## Screening films that contain indium for a given ionisation energy

Among 12 films that contain indium, we look for one whose ionisation energy is 5.0 eV, to within 0.1 eV. Each candidate is calculated separately with PBEsol, using VASP 6.6.1. Earlier calculations provide the band gap of every candidate, which we collect here.

```
candidate,crystal structure,film,band gap (eV)
GaInS2(100),Pmn2_1,7.5 Å,1.4
GaInN2(11-20),R3m,6.7 Å,0.9
ScInO3(11-20),R3m,3.4 Å,2.1
InTlS2(11-20),R-3m,5.8 Å,0.9
AlGaIn3As5(11-20),R3m,4.2 Å,1.6
In2CS(11-20),R3m,3.8 Å,1.1
Al2InP3(010),Imm2,11.9 Å,1.0
InP(110),–,"10 Å, P at the surface",1.0
In3As2N(100),Imm2,6.0 Å,0.6
Al2GaIn3As3P3(010),Cm,12.3 Å,1.1
AlGaInSb3(010),Imm2,8.9 Å,0.6
GaInO3(100),C2/m,19.0 Å,1.7
```

For films that contain indium, earlier results suggest a simple trend: the band gap and the ionisation energy tend to rise together, so a larger band gap mostly means a higher ionisation energy. We let this trend guide the search.

The first candidate is InP(110), and its ionisation energy comes out as 5.2 eV. This is too high, so we turn to a crystal with a smaller band gap: GaInN2(11-20), whose band gap is 0.9 eV. It gives 5.4 eV. This result for GaInN2(11-20) lies further from the target, which the rule of thumb did not predict. So the band gap is only part of the picture, and we carry on. Since the value is too high, the next candidate should have a smaller band gap. We take In3As2N(100), with 0.6 eV, which gives 5.0 eV. The result lies within the tolerance, which makes this the crystal sought. No further candidates need to be checked.